At what biaxial strain in the (0001) plane does the minimum direct gap of AlGa4P4N (R3m) reach 0.21 eV, within 0.02 eV? Calculations with r2SCAN+D4 in VASP 6.6.1 answer this. HSE06 was used for the relaxation that preceded these calculations. Only -4.5, -3, -1.5 and 0 % are open to calculation.

Start at 0 %. This gives 0.57 eV. The value from the first run is too high. That run used an extreme setting, so every remaining setting lies on one side. We try -3 % next and get 0.37 eV. A linear estimate from the last two points gives about -5.4 %. We run the closest available setting, -4.5 %, and get 0.21 eV. The target is 0.21 eV, and this result lies within the tolerance. We stop here.